Which biaxial strain in the (001) plane gives LuIO (P4/nmm) the strain normal to the plane we want?

The task is to find the biaxial strain in the (001) plane at which LuIO (P4/nmm) has a strain normal to the plane of -1.437 %, within 0.100 %, using PBE+D3(BJ) calculations in VASP. Not every setting is open to calculation. Runs can be carried out at -2, -1, +1 and +2 % only.

To begin with, a calculation at +1 % yields -0.744 %.
It is well established that a crystal that is stretched in a plane usually gets thinner across it. Given that the current value is too high, +2 % is the natural next choice, and it yields -1.501 %.
Close enough: the search is complete.
Interpolated between the calculated points, the setting for exactly -1.437 % comes to about +1.92 %.